**Finding the biaxial strain in the (100) plane that gives Cs2CdSnI6 (P4/m) a chosen band gap**

For Cs2CdSnI6 (P4/m), the question is which biaxial strain in the (100) plane brings the band gap to 0.586 eV, within 0.007 eV. Runs with PBEsol in CP2K 2026.2 settle it. The geometry of each crystal comes from an earlier relaxation with PBE, which is a different method from the one used here. For this question the available settings are -0.75, 0, +0.75 and +1.5 %, and the answer must be drawn from among them.

At 0 %, the starting point, the result is 0.642 eV. Since the value is too high and a single run gives no direction, a further run follows at -0.75 %. It gives 0.588 eV. That is within the tolerance, and the search stops here.